## Finding the pressure that gives RuWO5 (I4mm) a set mean nearest-neighbour distance

The mean nearest-neighbour distance of RuWO5 (I4mm) depends on the pressure. We look for the setting that gives 1.827 Å, within 0.002 Å. Each run uses PBEsol in Quantum ESPRESSO. The runs exist for 0, 1.5, 3 and 6 GPa, and for no other settings.

Run one uses 0 GPa and yields 1.844 Å. Here pressure usually brings the atoms closer together. Our result is too high, so 1.5 GPa is the sensible next step. It yields 1.838 Å. The linear estimate from the last two runs is about 4.3 GPa. The nearest setting we can use is 3 GPa. The result is 1.833 Å. The last two runs give a linear estimate of about 4.8 GPa. We choose 6 GPa, the closest setting, and find 1.824 Å. We find no suitable setting. The target of 1.827 Å falls between the results for the neighbouring settings 3 GPa and 6 GPa. Both lie outside the tolerance. Of the two, 6 GPa comes closest with 1.824 Å. Interpolating in a straight line, we estimate the target at about 5.0 GPa.

The table below gives the runs in the sequence they were made.

```json
[
  {"pressure (GPa)": 0, "mean nearest-neighbour distance (Å)": 1.844},
  {"pressure (GPa)": 1.5, "mean nearest-neighbour distance (Å)": 1.838},
  {"pressure (GPa)": 3, "mean nearest-neighbour distance (Å)": 1.833},
  {"pressure (GPa)": 6, "mean nearest-neighbour distance (Å)": 1.824}
]
```